### Control of the pressure to set the lattice parameter a of Li2TaNbO6 (Fm-3m)

Objective: the pressure at which Li2TaNbO6 (Fm-3m) has a lattice parameter a of 7.883 Å, to within 0.007 Å. Method: MACE-MPA-0 as implemented in MACE. Calculations are available only at the following settings: 0, 2.5, 5, 7.5 and 10 GPa.

The first setting, 0 GPa, yields 7.955 Å. The result so far is too high. Given that pressure usually shortens the lattice parameters, 5 GPa is chosen next and yields 7.887 Å. With 7.887 Å at 5 GPa, the search ends after two runs.